Which pressure gives CuAg2Sn (P-6m2) a density of 10.170 g/cm³? A result within 0.050 g/cm³ counts as a hit. Runs are made with r2SCAN in VASP 6.6.1. Settings in between cannot be run. The allowed settings are 0, 4, 8 and 12 GPa.

At 0 GPa, the first run gives 9.136 g/cm³.

The last result was too low. The next step follows from the fact that pressure raises the density. We therefore try 4 GPa. The run gives 9.525 g/cm³.

A straight line through the last two runs reaches the target at about 10.6 GPa. The nearest available setting is 12 GPa. It gives 10.144 g/cm³.

This result matches 10.170 g/cm³ within the tolerance. So the search is complete.